We looked for the pressure at which the volume per atom of Zr2CS (P6_3/mmc) comes to 14.81 Å³, give or take 0.03 Å³. All runs were done with PBEsol in Quantum ESPRESSO 7.5. We only have calculations at 0, 2.5, 5 and 7.5 GPa, so those are the settings to choose from.

A first calculation at 0 GPa comes out at 15.01 Å³. So far the result is too high. We know that pressure lowers the volume per atom, so the search moves to 2.5 GPa. That run gives 14.81 Å³. This is close enough to the target of 14.81 Å³, and the search ends after two runs.